Tuning the density of InAs (wurtzite) by pressure

We want the pressure at which InAs (wurtzite) has a density of 5.616 g/cm³, to within 0.010 g/cm³. To find it we run r2SCAN in the unnamed plane-wave code at several settings. Runs are possible only at 0, 1, 2 and 3 GPa.

We start at 0 GPa and get 5.525 g/cm³. Our last value was too low, and since pressure raises the density, we know where to look next. The run at 2 GPa gives 5.707 g/cm³. Fitting a straight line to the last two runs gives an estimate of about 1.0 GPa. We take 1 GPa, as close as we can get, and obtain 5.619 g/cm³. This is close enough to the target of 5.616 g/cm³, and the search stops after three runs.